This section describes a search among 8 crystals of space group Cmmm that contain selenium for a maximum atomic spin moment of 1.63 μB (tolerance 0.04 μB). Candidates were calculated sequentially with PBE in VASP. Earlier calculations provide the density of states near the Fermi level for every candidate. These values are collected in the following table.

```
candidate  DOS within 0.2 eV of the Fermi level (states/eV per atom)
VMoSe4                                                          0.88
NbVSe4                                                          0.78
TaFeSe4                                                         0.77
TaCrSe4                                                         0.42
VBiSe2O2                                                        0.55
PtMoSe4                                                         0.79
VWSe4                                                           0.86
TaVSe4                                                          0.69
```

For crystals of space group Cmmm that contain selenium, earlier calculations indicate that the maximum atomic spin moment is mostly smaller where the density of states near the Fermi level is higher. This relation informed the order in which candidates were examined.

We began with TaCrSe4, obtaining a maximum atomic spin moment of 2.72 μB. Since the result is too high, a candidate with a higher density of states near the Fermi level was selected, namely TaVSe4 (0.69 states/eV per atom), which gives 1.66 μB. Its value matches the target of 1.63 μB within the tolerance, so this is the crystal being looked for.